Finding the biaxial strain in the (0001) plane that gives Ga2In2Se3S (P3m1) the wanted volume per atom

We want to find the biaxial strain in the (0001) plane at which Ga2In2Se3S (P3m1) has a volume per atom of 25.61 Å³, within 0.03 Å³. The runs are done with PBE+D3(BJ) in Quantum ESPRESSO 7.5. Keep in mind that calculations are available only at -1.5, -1, -0.5 and 0 %, so the answer has to be one of these settings.

Starting at -1.5 %, we find 25.43 Å³. So far the result is too low. Recall that stretching a crystal usually gives it more volume. Following that, we try -0.5 % next and obtain 25.77 Å³.

A straight line through the last two runs reaches the target at about -0.97 %. The nearest available setting is -1 %, which gives 25.61 Å³. That is within the tolerance, which ends the search after three runs.